### Sheets that contain lead: search for a crystal with the required ionisation energy

The objective was an ionisation energy of 6.83 eV, within 0.09 eV, from one of 10 sheets that contain lead. Candidates were calculated one after another in GPAW 26.7.0 with LDA. The crystal structures had been relaxed with rev-vdW-DF2 beforehand.

The band gap of each candidate was already known from earlier calculations and is listed below.

```
candidate,form,band gap (eV)
PbCl2,single layer,2.875
Sn2PbO3,2 layers,1.362
GePbPBr,2 layers,0.518
PbHClO,2 layers,2.717
PbBr2,3 layers,2.423
CdPbBr4,single layer,2.983
PbSe,3 layers,0.855
PbI2,4 layers,2.160
PbBi2Te4,single layer,0.934
PbSeO3,2 layers,3.100
```

The choice was guided by earlier results for sheets that contain lead, among which a larger band gap mostly went with a higher ionisation energy.

PbSe was calculated first. Its ionisation energy came out at 4.71 eV. Too low. The next candidate, CdPbBr4, had a larger band gap (2.983 eV) and gave 6.83 eV. This crystal satisfied the criterion, and the search was closed.